### Finding a wanted density among crystals that contain nickel

We search 12 crystals that contain nickel for one with a density of 6.0 g/cm³, within 0.1 g/cm³. Each candidate is calculated in turn with PET-OMAD-S in UPET. We already know the mean atomic mass of all candidates. It is listed here.

```
candidate     structure  mean atomic mass (u)
YNi2        cubic Laves                 68.76
VNi2               Immm                 56.11
Ni3PdSi3Ge           Pm                 54.92
HfNiSi             Pnma                 88.42
NiCu4Ag2Pt       P4/mmm                 90.46
In4Ni3Ag          Im-3m                 92.90
Al4Ni3Os          Im-3m                 59.28
NbNiRuSi2         I-4m2                 61.77
NiPtSiGe         P2_1/m                 88.62
NiCu3             P-6m2                 62.33
NiPtTe2             R3m                127.24
NiSi               Pnma                 43.39
```

Earlier work on crystals that contain nickel shows that their densities mostly grow with their mean atomic masses, so the mean atomic mass of a candidate is a fair guide to its density.

Our first choice is NiPtSiGe, with a result of 10.5 g/cm³.

We need a lower value, so we choose NiSi with its lower mean atomic mass of 43.39 u. It gives 6.1 g/cm³.

This crystal meets the target of 6.0 g/cm³, so the search stops after two runs.